For MgCdS2 (P3m1), the question was at which share of S replaced by Se its band gap would equal 2.11 eV, within 0.01 eV. It was answered with LAK calculations run in VASP. The settings open to the runs were limited to 0, 16.7, 66.7, 83.3 and 100 %.

At 66.7 %, the first result was 2.30 eV. Since the result was too high and a single run did not show the direction, 16.7 % was tried next. The value there was 2.54 eV.

The last step went the wrong way, so the next run was at 83.3 %, on the other side. It gave 2.14 eV. The step had been in the right direction but too short. A run at 100 %, further along, gave 2.11 eV. This met the target within the tolerance. In all, four runs were made.